## Which biaxial strain in the (0001) plane gives AgBiO2 (R-3m) the wanted minimum optical phonon frequency

Using PBE in VASP, I searched for the biaxial strain in the (0001) plane at which AgBiO2 (R-3m) has a minimum optical phonon frequency of 28.6 cm⁻¹, to within 1.0 cm⁻¹. The available runs cover 0, +0.5, +1 and +1.5 % and nothing in between.

Starting at +0.5 %, I obtain 31.8 cm⁻¹. The result lies above the target. I do not yet know which way to go, so I try +1 %, which gives 26.7 cm⁻¹. No available setting hits the target of 28.6 cm⁻¹ within the tolerance. It lies between the results of +0.5 % and +1 %, which are next to each other. Of these two, +1 % comes closest, giving 26.7 cm⁻¹. By a straight line between them, the target would be reached at about +0.81 %.